# Bulk modulus of YAg (CsCl type) as a function of share of Ag replaced by In

This memo describes a search for the share of Ag replaced by In at which YAg (CsCl type) has a bulk modulus of 75.49 GPa, with a tolerance of 0.60 GPa. The calculations use PBEsol in VASP 6.6.1. Only the following settings can be evaluated: 0, 33.3, 66.7 and 100 %.

The starting point is 66.7 %. The result there is 68.17 GPa. With the value too low and only one run available, the correct direction is unknown. A run at 100 % gives 63.99 GPa. Drawing a straight line through the two most recent results gives an estimate of about 8 %. At 0 %, the nearest setting available, the value is 75.86 GPa. This meets the tolerance, and the search is complete after three runs.

The following table records all runs described above, in chronological order.

```
share replaced (%)  bulk modulus (GPa)
66.7                             68.17
100                              63.99
0                                75.86
```